At what biaxial strain in the (10-10) plane does Li7NbO6 (R3) reach a minimum direct gap of 6.032 eV, within 0.007 eV? I worked it out with HSE06@PBE calculations in GPAW 26.7.0. For the structures I used PBEsol relaxations done in advance, with a different method from the one used here. My runs are limited to 0, +1, +2 and +3 %, with nothing in between.

First I tried 0 %. That gives 6.116 eV.

With the first run placed at one end of the range of settings and its result too high, all remaining candidates lie on a single side. Among them, +2 % comes next, and it gives 6.029 eV.

That is within the tolerance, so I stopped there.

I'd expect exactly 6.032 eV at around +1.93 %, interpolating between the runs.